Among 8 crystals that contain strontium, we look for one whose minimum direct gap is 2.85 eV, to within 0.05 eV. Each candidate is calculated in turn with LDA+U, using SIESTA 5.4.2. A word on the structures: they were relaxed with PBE before the calculations reported here.

What we know in advance is the mean atomic mass of each candidate, shown in the table below.

| candidate | mean atomic mass (u) |
|---|---|
| Sr2ZrTiO6 (Amm2) | 41 |
| Sr2HfSnO6 (I4/m) | 57 |
| SrCaZr2O6 (P4/mmm) | 41 |
| SrCaHf2O6 (P4/mmm) | 58 |
| SrCaTi2O6 (P4/mmm) | 32 |
| Sr2HfTiO6 (Amm2) | 50 |
| SrCaSn2O6 (P4/mmm) | 46 |
| Sr2ZrHfO6 (I4/m) | 54 |

For crystals that contain strontium, previous results indicate that the mean atomic mass and the minimum direct gap tend to rise together, those with a higher mean atomic mass mostly having a larger minimum direct gap. We use this to pick candidates. First we calculate Sr2ZrHfO6, which gives 3.72 eV. This is too high, so the next candidate should have a lower mean atomic mass: SrCaSn2O6, with a mean atomic mass of 46 u. It gives 1.60 eV. By a linear estimate the target should lie at a mean atomic mass of about 51 u. No remaining candidate is closer than Sr2HfTiO6 (Amm2), at 50 u, and its result is 3.34 eV. After three runs, the search stops here with nothing found. Read together with the rule that guided the choice of candidates, the results place the mean atomic mass of the wanted crystal between 46 u and 50 u. No candidate that remains untried has a mean atomic mass in that interval, and the nearest value obtained was 3.34 eV, for Sr2HfTiO6 (Amm2).